To locate the thickness of a film with (10-10) faces that brings the mean nearest-neighbour distance of ThRh2 (P6_3/mmc) to 2.759 Å (tolerance 0.004 Å), we carried out a series of MACE-MPA-0 calculations with MACE. Calculations are available only at the following settings: 4, 8.1, 12.1 and 16.2 Å.

We began at 12.1 Å, which yields 2.751 Å.

The value falls short of the target. To establish the direction of change, a second calculation was performed at 4 Å, yielding 2.661 Å.

The previous change moved the value away from the target. A run on the opposite side, at 16.2 Å, yields 2.762 Å.

The tolerance is thus satisfied, and the search terminates after three runs.